Suppose we need a crystal with a longitudinal speed of sound of 8.13 km/s, within 0.10 km/s, and we have 8 crystals that contain molybdenum to choose from. The longitudinal speed of sound is calculated with MACE-MPA-0 in MACE 0.3.16, one candidate at a time.

Earlier calculations have already provided the mean nearest-neighbour distance for every candidate, as shown in the table below.

| candidate | structure | mean nearest-neighbour distance (Å) |
|---|---|---|
| WMo3N4 | P-3m1 | 2.1596 |
| Ni4WMo3 | P-6m2 | 2.6291 |
| FeMo | CsCl type | 2.5933 |
| Nb4MoCN4 | P3m1 | 2.2132 |
| Co3Mo | Cu3Au type | 2.5351 |
| HfTaMoSi6 | P2 | 2.5717 |
| HfTiMo2O8 | P2 | 2.0070 |
| PtIrWMo | Pmm2 | 2.7401 |

For crystals that contain molybdenum, earlier results suggest that a larger mean nearest-neighbour distance usually goes together with a lower longitudinal speed of sound. This gives us a useful hint about which candidate to try next. Our first choice is PtIrWMo. Its longitudinal speed of sound turns out to be 5.37 km/s. To bring the value up toward the target, we pick a crystal with a smaller mean nearest-neighbour distance, namely WMo3N4 with 2.1596 Å. It yields 8.13 km/s. With this result we have found the crystal we were after, and no further calculations are needed. In total, the search for 8.13 km/s took two runs.